Using PBEsol in VASP, we searched for the biaxial strain in its plane giving a mean nearest-neighbour distance of 2.031 Å for Sn2CO2 (single layer), to within 0.001 Å. Runs were possible only at 0, +1.5, +3 and +6 %.

A first run at 0 % gave 2.029 Å. +3 % came next and gave 2.044 Å. It was chosen because the value had been too low and stretching a crystal usually moves its atoms apart.

The target lay between the results at 0 % and +3 %, so the next run was at +1.5 %, between them. It gave 2.036 Å. The search ended without a match. 0 % and +1.5 % were adjacent settings whose results bracketed 2.031 Å, yet both fell outside the tolerance. 0 % came closest with 2.029 Å. Linear interpolation put the target at roughly +0.4 %.